At which pressure does the change in volume per atom of InNi2 (P6_3/mmc) reach -7.100 %, within 0.300 %? This is determined here through PBE calculations in VASP 6.6.1. Calculations are available only at the following settings: 4, 8, 12 and 16 GPa.

The search begins at 4 GPa, which gives -2.799 %. An extreme setting was used for the first run, and the resulting value exceeded the target. The remaining settings all lie on one side of it. Of these, 12 GPa came next and gave -7.202 %. The target is thereby reached within the tolerance, which ends the search after a total of two runs. An interpolation between the runs places the exact value of -7.100 % at approximately 11.81 GPa.